Goal for AlInSbAs (R3m): find the share of As replaced by P that gives a density of 4.666 g/cm³, to within 0.020 g/cm³. Runs are done in VASP at the PBE level. Calculations are limited to 0, 25, 50, 75 and 100 %.

Run 1, at 100 %, yields 4.334 g/cm³. With the first run at the end of the range and the result too low, the search can only go one way. 50 % comes next and gives 4.523 g/cm³. The step helped but fell short. Next is 0 %, with 4.701 g/cm³. Between 0 % and 50 % the value must cross the target. At 25 % the result is 4.614 g/cm³. No setting meets the tolerance. The target of 4.666 g/cm³ lies between the results of 0 % and 25 %, which are neighbours, but neither is close enough. Closest is 0 %, at 4.701 g/cm³. A straight line between the two results reaches the target at about 10 %.